The task is to find the biaxial strain in the (0001) plane at which LaLuBiAs (R3m) has a mean nearest-neighbour distance of 2.9889 Å, to within 0.0020 Å, using calculations with PET-OMAD-S in UPET 0.3.1. Only -1.5, 0, +1.5 and +3 % are available as settings for the runs, and any answer must be chosen from among them.

We begin with a run at +3 %, which gives 2.9990 Å.

Since the value is too high and stretching a crystal usually moves its atoms apart, there is no need to test settings on the other side. The next run, at 0 %, produces 2.9777 Å.

A straight line through the last two runs reaches the target at about +1.6 %. The nearest available setting is +1.5 %, and it gives 2.9898 Å.

This meets the target of 2.9889 Å within the tolerance, and the search is complete.